On the share of Al replaced by Ga required for a prescribed band gap of LiAlS2 (P-4m2)

The aim is to identify the share of Al replaced by Ga for which LiAlS2 (P-4m2) exhibits a band gap of 1.502 eV within 0.050 eV. The calculations employ PBE+D3(BJ) as implemented in VASP. In the present work, only the settings 0, 33.3, 66.7 and 100 % were accessible to calculation.

We begin at 0 %, which gives 2.522 eV. A result that is too high at the outermost setting leaves only one direction open. The subsequent run therefore used 66.7 %, for which the value was 1.696 eV. The change was in the correct direction yet insufficient. Continuing to 100 % yields 1.476 eV. At 100 %, the result of 1.476 eV satisfies the target of 1.502 eV, concluding the search after three runs. An interpolation between the calculated points places exactly 1.502 eV at about 96.1 %.

All runs described above are collected in the table below, in chronological order.

```
share replaced (%),band gap (eV)
0,2.522
66.7,1.696
100,1.476
```